# Determination of the biaxial strain in the (0001) plane at which TiSnS4 (P-3m1) attains a prescribed strain normal to the plane

It is asked at which biaxial strain in the (0001) plane the strain normal to the plane of TiSnS4 (P-3m1) reaches 0.996 %, within 0.100 %. The question is answered by calculations with PBE+D3(BJ) in VASP. The settings open to calculation are restricted to -1.6, -0.8, +0.8 and +1.6 %.

The starting point is +0.8 %, for which -0.520 % is found.

Because the current result is too low and a crystal that is stretched in a plane usually gets thinner across it, the search proceeds to -1.6 %. The value found there is 0.987 %.

This is within the tolerance, and the search ends.